### Which crystal fits? A target formation energy among crystals that contain tantalum

This search covers 10 crystals that contain tantalum. The goal is a formation energy of −2.7289 eV/atom, within 0.1000 eV/atom. Candidates are calculated one at a time with PBEsol in VASP. The mean nearest-neighbour distance of each candidate was calculated earlier. The next table gives these values.

```
candidate    structure  mean nearest-neighbour distance (Å)
LaMg2TaO6         C2/m                                2.008
ZrTa2Nb2N5      I4/mmm                                2.187
Sc2TaNbO8         C222                                1.988
TaNb5Co2S12       P321                                2.331
Ta4NbV3C4           Pm                                2.084
TaWO4          P-42_1m                                1.994
TaCo6W           P-6m2                                2.452
TaNbO4         P-42_1m                                2.010
Ta2WMo            Immm                                2.746
Ca2TaBiO6         C2/m                                2.090
```

Earlier results for crystals that contain tantalum show a trend. Those with a larger mean nearest-neighbour distance mostly have a higher formation energy. We use this to choose the next candidate.

First comes Ta4NbV3C4. The calculated formation energy is −0.5623 eV/atom.

We are above the target. Next is Sc2TaNbO8, with a smaller mean nearest-neighbour distance of 1.988 Å. Its result is −3.2178 eV/atom.

A linear estimate from the last two results points to a mean nearest-neighbour distance near 2.006 Å. The closest remaining candidate is LaMg2TaO6 (2.008 Å). The result is −2.9192 eV/atom.

This is too low. So we pick a crystal with a larger mean nearest-neighbour distance: TaNbO4, with 2.010 Å. It gives −2.6746 eV/atom.

The result is close enough to the target. This crystal is the answer.